# Target density of Ca2RuO4 (Cmce): scan over pressure

This search looked for the pressure at which Ca2RuO4 (Cmce) had a density of 4.83 g/cm³, within 0.01 g/cm³. All runs used PBEsol in the unnamed plane-wave code. Runs were limited to -2, -1, 0, 0.3, 0.7, 1.5, 3, 5, 7.5 and 10 GPa, and the answer was sought among these settings only.

The search began with a run at 3 GPa and a result of 4.87 g/cm³. The value at that point was too high. Since pressure raises the density, the next run used 0.3 GPa, which gave 4.80 g/cm³. The last two runs, joined by a straight line, pointed to about 1.46 GPa. The next run was therefore made at 1.5 GPa, the nearest available setting, and gave 4.83 g/cm³. This was close enough to the target, and we stopped the search at that point.